I used PET-OMAD-S in UPET 0.3.1 to find which of 16 crystals that contain niobium reaches a formation energy of -0.86 eV/atom. The tolerance was 0.05 eV/atom, and each run covered one candidate. The mean nearest-neighbour distance of every candidate is already known from earlier calculations. I have listed them below.

```json
[
  {"candidate": "NbAlWN3 (P-62c)", "mean nearest-neighbour distance (Å)": 1.9437},
  {"candidate": "TiNb (R-3m)", "mean nearest-neighbour distance (Å)": 2.8573},
  {"candidate": "NbV5C3 (P31m)", "mean nearest-neighbour distance (Å)": 2.0056},
  {"candidate": "TaNbAl6 (C2/m)", "mean nearest-neighbour distance (Å)": 2.7026},
  {"candidate": "Nb2C (Fd-3m)", "mean nearest-neighbour distance (Å)": 2.1686},
  {"candidate": "Nb2WCN2 (P3m1)", "mean nearest-neighbour distance (Å)": 2.1869},
  {"candidate": "Hf5Nb (Cm)", "mean nearest-neighbour distance (Å)": 3.0333},
  {"candidate": "Hf2NbVSi4 (Pmmm)", "mean nearest-neighbour distance (Å)": 2.6035},
  {"candidate": "Ti3NbSi2C2 (Pmm2)", "mean nearest-neighbour distance (Å)": 2.2463},
  {"candidate": "Nb2SiC (P-6m2)", "mean nearest-neighbour distance (Å)": 2.3514},
  {"candidate": "Nb2SiC (P4/mmm)", "mean nearest-neighbour distance (Å)": 2.3933},
  {"candidate": "YNb (R-3m)", "mean nearest-neighbour distance (Å)": 3.1577},
  {"candidate": "Ti2NbVPdSi3 (Pmmm)", "mean nearest-neighbour distance (Å)": 2.5944},
  {"candidate": "Nb3Si (Cu3Au type)", "mean nearest-neighbour distance (Å)": 2.8486},
  {"candidate": "NbSi5Ge3C3 (P3m1)", "mean nearest-neighbour distance (Å)": 2.0582},
  {"candidate": "TiTaNbCN2 (P1)", "mean nearest-neighbour distance (Å)": 2.0802}
]
```

Among crystals that contain niobium, a larger mean nearest-neighbour distance mostly goes with a higher formation energy. That is what earlier results show. It guided my choice here.

The search began with TiNb. That gives 0.17 eV/atom. The value is too high. Next came NbAlWN3, with a smaller mean nearest-neighbour distance of 1.9437 Å. That gives -0.85 eV/atom. That settles it, after two runs in total.